Finding the pressure that gives CaSe (rock salt) a set elastic constant C11

We want the pressure at which the elastic constant C11 of CaSe (rock salt) reaches 159.3 GPa, within 2.0 GPa. PBEsol calculations in Quantum ESPRESSO answer this. The runs exist for 0, 1, 2 and 4 GPa, and for no other settings.

Run one uses 0 GPa and yields 118.9 GPa.

With the first run placed at the extreme end of the range and its result too low, the search could only move in one direction. 2 GPa was therefore tried next, giving 139.5 GPa.

We draw a straight line through the last two results. It hits the target near 3.9 GPa. We run at 4 GPa, the closest setting, and get 159.5 GPa.

At 4 GPa we get 159.5 GPa. That meets the target, after three runs in total.